### Finding the biaxial strain in the (010) plane that gives CO2 (Ima2) a chosen minimum direct gap

At which biaxial strain in the (010) plane does CO2 (Ima2) have a minimum direct gap of 7.256 eV, within 0.030 eV? Calculations with PBEsol in VASP 6.6.1 provide the answer. Runs exist for -2, -1, 0, +1 and +2 % and for no other settings, so the question has to be answered on this grid.

At 0 %, the starting point, the result is 7.106 eV. This value lies below the target. One run alone does not tell us in which direction to go, so we try +1 % next and obtain 6.942 eV. A straight line through the last two runs reaches the target at about -0.9 %. The nearest setting available is -1 %, which gives 7.254 eV. This result is close enough to the target of 7.256 eV, and the search stops after three runs.